# Searching crystals that contain indium for a target minimum direct gap

The aim is to find, among 15 crystals that contain indium, one with a minimum direct gap of 0.251 eV to within 0.020 eV. Each candidate was calculated in turn with LDA in CP2K 2026.2. The geometries used here come from an earlier relaxation with PBE+D3(BJ).

The table lists the known mean atomic mass of every candidate.

```json
[
  {"candidate": "GaInS2 (P-3m1)", "mean atomic mass (u)": 62.17},
  {"candidate": "InS (C2/m)", "mean atomic mass (u)": 73.44},
  {"candidate": "GaInSeS (R3m)", "mean atomic mass (u)": 73.89},
  {"candidate": "GaInSe2 (P6_3mc)", "mean atomic mass (u)": 85.62},
  {"candidate": "Ga2In4Se5S (Cm)", "mean atomic mass (u)": 85.47},
  {"candidate": "GaInSeS (Pm)", "mean atomic mass (u)": 73.89},
  {"candidate": "InAgH4O4 (P2/m)", "mean atomic mass (u)": 29.07},
  {"candidate": "GaInSe2 (P-3m1)", "mean atomic mass (u)": 85.62},
  {"candidate": "InB7N8 (Amm2)", "mean atomic mass (u)": 18.91},
  {"candidate": "In2B4P3N3 (Amm2)", "mean atomic mass (u)": 33.99},
  {"candidate": "In2SeS (P-3m1)", "mean atomic mass (u)": 85.17},
  {"candidate": "Ga3InSe3S (P3m1)", "mean atomic mass (u)": 74.12},
  {"candidate": "GaIn5Se5S (Cm)", "mean atomic mass (u)": 89.23},
  {"candidate": "GaIn2Se2S (Cm)", "mean atomic mass (u)": 81.56},
  {"candidate": "In2SeS (P6_3mc)", "mean atomic mass (u)": 85.17}
]
```

Among earlier results for crystals that contain indium, those with a higher mean atomic mass mostly have a smaller minimum direct gap, which guides the choice here.

1. The first candidate is Ga3InSe3S, with a minimum direct gap of 0.540 eV.
2. The result is above the target, so we moved to GaIn5Se5S, whose mean atomic mass is higher at 89.23 u. It gives 0.230 eV.
3. The result is below the target, so we moved to GaInSe2 (P-3m1), whose mean atomic mass is lower at 85.62 u. It gives 0.173 eV.
4. With GaInSe2 (P-3m1) the result drifted away from the target, against expectation from the mean atomic mass. So the mean atomic mass is not all that counts, and we went on. Since the value falls short, we chose GaIn2Se2S, with a lower mean atomic mass of 81.56 u, and obtained 0.393 eV.
5. The value is too high, so the next candidate, Ga2In4Se5S, has a higher mean atomic mass (85.47 u). It yields 0.239 eV.

So this is the one, and the search is complete after five runs.